## Search over biaxial strain in the (0001) plane for a set volume per atom in LiFe6Ge3Sn (R3m)

Question: which biaxial strain in the (0001) plane brings the volume per atom of LiFe6Ge3Sn (R3m) to 12.90 Å³, within 0.02 Å³? Method: PBEsol in GPAW 26.7.0. Runs are available only at -2.4, -1.6, -0.8 and 0 %.

The first run, at 0 %, gives 13.02 Å³. The last result was too high. The choice of the next setting follows from the fact that stretching a crystal usually gives it more volume. That setting is −1.6 %. It yields 12.78 Å³. By a straight line through the last two results, the target lies at about −0.80 %. −0.8 % is the nearest setting that can be used. It gives 12.89 Å³. The search ends here, after three runs. The result is within the tolerance.